The biaxial strain in the (001) plane at which the band gap of LaNbO4 (C2/c) reaches 3.72 eV, within 0.02 eV, was sought by calculations at the PBEsol level with GPAW. Runs are available at -1.5, 0, +1.5 and +3 % only.

The starting point was 0 %, for which 3.59 eV was found. With the value below the target and only one run available, a second point was required. At -1.5 %, 3.53 eV was obtained.

Drawing a straight line through the last two points yields about +3.3 % for the target. The next run was therefore performed at +3 %, giving 3.96 eV. The runs at 0 % and +3 % lie on either side of the target. Accordingly, +1.5 % was tried next, yielding 3.72 eV. This lies within the tolerance, and the search is ended.